A crystal with a prescribed c-axis phonon-limited electron mobility at 300 K from among crystals of space group P3m1

The question here is which of 14 crystals of space group P3m1 has a c-axis phonon-limited electron mobility at 300 K of 784.42 cm²/(V s), to within 30.00 cm²/(V s). I calculated the c-axis phonon-limited electron mobility at 300 K of the candidates one after another with PBEsol, using Quantum ESPRESSO 7.5. Mobilities combine HSE06 bands (VASP) with GGA electron–phonon couplings (Quantum ESPRESSO). From earlier calculations, I compiled the band gap of all candidates, as listed below.

| candidate | band gap (eV) |
|---|---|
| ZnBeSe2 | 2.20 |
| GaBSbP | 0.58 |
| AlBAs2 | 0.15 |
| AlBSbP | 0.60 |
| MgBeSe2 | 2.56 |
| In3AsP2 | 0.16 |
| B3BiAs2 | 0.19 |
| BaGaGeH | 0.15 |
| AlAgS2 | 1.77 |
| ScAl2N3 | 2.86 |
| InBSbP | 0.18 |
| ScGaInN3 | 1.56 |
| ZnBeS2 | 2.94 |
| GaBP2 | 0.23 |

I chose candidates using a trend seen in earlier results for crystals of space group P3m1: those with a larger band gap mostly have a lower c-axis phonon-limited electron mobility at 300 K.

My first calculation was for ScAl2N3, giving 87.99 cm²/(V s). Since the result is below the target, the next candidate was MgBeSe2, with a smaller band gap of 2.56 eV. This gave 401.33 cm²/(V s). Drawing a straight line through the two most recent points, I expect the target at a band gap of roughly 2.19 eV. I therefore calculated ZnBeSe2, whose band gap of 2.20 eV is the closest left, and obtained 113.23 cm²/(V s). The calculation for ZnBeSe2 departs from the rule of thumb, moving away from the target. Other factors besides the band gap evidently play a role. I proceeded with the search. Since the result is below the target, the next candidate was AlAgS2, with a smaller band gap of 1.77 eV. This gave 41.47 cm²/(V s). For AlAgS2 the value moved away from the target rather than toward it. The band gap therefore does not account for everything, but I kept using it as a guide. With the result too low, I selected ScGaInN3, which has a smaller band gap of 1.56 eV. It yielded 292.96 cm²/(V s). The result lies below the target, which calls for a smaller band gap. I took AlBSbP, at 0.60 eV, and its calculation gave 778.40 cm²/(V s). This matches the target of 784.42 cm²/(V s) within the tolerance, so the search ended here after six runs.